### A wanted lattice parameter a within a set of crystals with the wurtzite structure

Using the unnamed code with HSE06, we calculate the lattice parameter a of one candidate at a time until one of the 8 crystals with the wurtzite structure comes within 0.04 Å of 2.52 Å. The mean atomic mass of all candidates is known beforehand and is given in the table.

| candidate | mean atomic mass (u) |
|---|---|
| ZnS | 48.7 |
| CdTe | 120.0 |
| MnO | 35.5 |
| InP | 72.9 |
| BP | 20.9 |
| MgO | 20.2 |
| ZnO | 40.7 |
| BN | 12.4 |

Earlier results for crystals with the wurtzite structure suggest a trend: a higher mean atomic mass usually comes with a larger lattice parameter a. The choice of candidates follows this trend.

For BP, our first candidate, the calculation gives 3.18 Å. That is too high, so we turn to a crystal with a lower mean atomic mass: BN, with 12.4 u. It gives 2.53 Å. So this crystal fits the target within the tolerance, and we stop here.